Using SevenNet-l3i5 in SevenNet 0.13.0, the Young's modulus is calculated candidate by candidate until one of the 9 crystals that contain silicon comes within 7.0 GPa of 228.8 GPa.

The table below lists the volume per atom of each candidate, taken from earlier calculations.

```json
[
  {"candidate": "CoPdSi2", "structure": "Pmc2_1", "volume per atom (Å³)": 13.46},
  {"candidate": "HfSi3Se8", "structure": "C2/m", "volume per atom (Å³)": 22.70},
  {"candidate": "Mg4Zr2SiGeN8", "structure": "P1", "volume per atom (Å³)": 13.14},
  {"candidate": "Co4SiGe3", "structure": "R3", "volume per atom (Å³)": 12.08},
  {"candidate": "Mn2Ni4HgSi", "structure": "R-3m", "volume per atom (Å³)": 12.72},
  {"candidate": "SiGe9", "structure": "Imm2", "volume per atom (Å³)": 23.38},
  {"candidate": "Zr4CoPt3Si4", "structure": "Pm", "volume per atom (Å³)": 16.21},
  {"candidate": "ZrSi4C5", "structure": "I-4", "volume per atom (Å³)": 11.34},
  {"candidate": "La2MgSiO6", "structure": "P4/mmm", "volume per atom (Å³)": 11.32}
]
```

The choice of candidates follows a pattern seen in earlier results for crystals that contain silicon: a larger volume per atom mostly comes with a lower Young's modulus.

The first candidate is Co4SiGe3, and its Young's modulus comes out as 150.4 GPa. That is too low, so a crystal with a smaller volume per atom comes next: La2MgSiO6, with 11.32 Å³. It gives 252.7 GPa. A linear estimate from the last two results gives a volume per atom of about 11.50 Å³. With 11.34 Å³, ZrSi4C5 is the closest of the remaining crystals, and it yields 230.0 GPa. This is the crystal that was looked for, so the search ends here.